The aim is to identify the strain along [100] under uniaxial stress for which the minimum direct gap of HfTiSi2S8 (I-4m2) equals 1.021 eV to within 0.005 eV. This is addressed by calculations with GPAW 26.7.0 at the PBEsol level. The crystal structures were relaxed beforehand with r2SCAN. Only the settings -2.25, -1.5, -0.75 and 0 % could be sampled in the runs.

A first run at -2.25 % gives 1.058 eV. A value that was too high was obtained at the extreme setting used first, so that only one side of the range was left to be searched. The calculation with -1.5 % gave 1.024 eV. This is within the tolerance of the target, 1.021 eV, and the search was ended after two runs.